Calculations with PBE, performed in the unnamed plane-wave code for one candidate at a time, are used to find which of 13 crystals that contain magnesium has a formation energy of -0.8310 eV/atom to within 0.0800 eV/atom. The table below lists the mean nearest-neighbour distance of the candidates, taken from earlier calculations.

```
candidate,mean nearest-neighbour distance (Å)
MgMnTe2 (P-4m2),2.7468
MgIn3 (I4/mmm),3.2571
MgZn3Sn2O8 (Pm),1.9784
MgAuP (P-62m),2.5998
Mg5TeSe4 (I-4m2),2.6247
MgZnO2 (R-3m),2.1354
MgCo2O4 (Pmmn),1.9268
Ba3MgNb2O9 (P-3m1),2.1776
MgMnS2 (P-4m2),2.4093
MgZn3Sn2O8 (R-3m),2.0323
MgWO4 (I4_1/amd),1.8333
MgMnSe2 (P-4m2),2.5428
MgCo6Ge6 (P6/mmm),2.4476
```

The choice of candidates is guided by earlier results for crystals that contain magnesium, in which a larger mean nearest-neighbour distance mostly accompanies a higher formation energy.

The first candidate is MgZn3Sn2O8 (Pm), with a calculated formation energy of -1.6481 eV/atom.

As the result falls short of the target, the next candidate should have a larger mean nearest-neighbour distance. MgMnS2, at 2.4093 Å, is chosen and yields -1.0331 eV/atom.

Drawing a straight line through the two most recent results, one expects the target at a mean nearest-neighbour distance of roughly 2.5509 Å. Among those left, MgMnSe2 (2.5428 Å) is nearest, and its result is -0.8529 eV/atom.

It is thus the crystal that was sought, and the search ends here.